Using PET-OMat-S as run in UPET, calculations are performed for TaNbCo6 (P-6m2) at several values of the strain along [0001] under uniaxial stress until its density lies within 0.01 g/cm³ of 10.88 g/cm³. Only the settings -2.4, -1.2, 0, +1.2 and +2.4 % are available for the runs.

The search begins at 0 %, where the result is 10.82 g/cm³. So far the value is too low. Since stretching a crystal usually lowers its density, the next setting should lie on the side that corrects this, and -2.4 % was chosen. It gave 10.95 g/cm³. A straight line through the last two results reaches the target at about -1.1 %. The nearest available setting is -1.2 %, which gives 10.88 g/cm³. With this result the target of 10.88 g/cm³ is met within the tolerance, and the search ends.

All runs described in this section appear in the following table, listed in the sequence in which they were made.

```
strain (%)  density (g/cm³)
0                     10.82
-2.4                  10.95
-1.2                  10.88
```